Target: a band gap of 4.285 eV, tolerance 0.200 eV, among 10 crystals that contain germanium. The calculations use PBEsol in VASP 6.6.1 and treat one candidate at a time. Structure relaxation precedes these calculations and uses PBE. The table gives the known mean atomic mass of each candidate.

```
candidate          mean atomic mass (u)
Zr3GeO8 (C222)                       40
CoNiSiGe (Pmn2_1)                    55
MgZnGe2O6 (R3)                       33
Si3Ge4Sn (P3m1)                      62
Al2GePbC (P3m1)                      69
Mg2SiGeO6 (R3)                       25
SiGe4C3 (P3m1)                       44
Zn2SiGeN4 (Pc)                       36
Hf2GeO6 (C2)                         58
Si3Ge (R3m)                          39
```

Earlier results on crystals that contain germanium guide the selection. Where the mean atomic mass is higher, the band gap is mostly smaller. For Zr3GeO8, the first candidate, the calculation gives 3.561 eV. The value is too low. Next comes MgZnGe2O6, with a lower mean atomic mass of 33 u, and it gives 2.640 eV. Contrary to the guide, the result for MgZnGe2O6 drifts from the target. The mean atomic mass is only part of the picture. Since the value is too low, we choose Mg2SiGeO6, whose mean atomic mass is lower at 25 u. Its result is 4.338 eV. The result matches the target of 4.285 eV within the tolerance. This is the crystal the search looks for.